For MgO (rock salt), the share of Mg replaced by Zn was sought at which the calculated mean nearest-neighbour distance equals 2.118 Å within 0.001 Å. All runs used PBEsol in the unnamed code. Only the settings 0, 25, 50, 75 and 100 % were accessible in the calculations.

A value of 2.127 Å is obtained in the first run, at 75 %. To see which way to move from a value that is too high, the setting is changed to 50 %, where the result is 2.118 Å. The result meets the target of 2.118 Å within the tolerance, which ends the search.